The question is which of 8 crystals with the Heusler structure that contain tin reaches a mean nearest-neighbour distance of 2.8557 Å, to within 0.0050 Å. Each candidate is calculated separately with OFR2, using VASP 6.6.1. We already know the mean atomic mass of each candidate. These values are listed here.

<table>
<tr><th>candidate</th><th>mean atomic mass (u)</th></tr>
<tr><td>MnCo2Sn</td><td>72.9</td></tr>
<tr><td>MnAg2Sn</td><td>97.3</td></tr>
<tr><td>ScPd2Sn</td><td>94.1</td></tr>
<tr><td>MnPt2Sn</td><td>141.0</td></tr>
<tr><td>MnAu2Sn</td><td>141.9</td></tr>
<tr><td>MnPd2Sn</td><td>96.6</td></tr>
<tr><td>LuPd2Sn</td><td>126.6</td></tr>
<tr><td>TiPd2Sn</td><td>94.9</td></tr>
</table>

Among crystals with the Heusler structure that contain tin, a higher mean atomic mass mostly goes with a larger mean nearest-neighbour distance, as earlier results show. We use this to choose among the candidates. Candidate 1 is MnPd2Sn, with a calculated mean nearest-neighbour distance of 2.7453 Å. Too low. Following the rule of thumb, we pick LuPd2Sn, with a higher mean atomic mass of 126.6 u. The result is 2.8698 Å. Too high. Following the rule of thumb, we pick MnAg2Sn, with a lower mean atomic mass of 97.3 u. The result is 2.8539 Å. This result is within the tolerance, so this is the crystal being sought.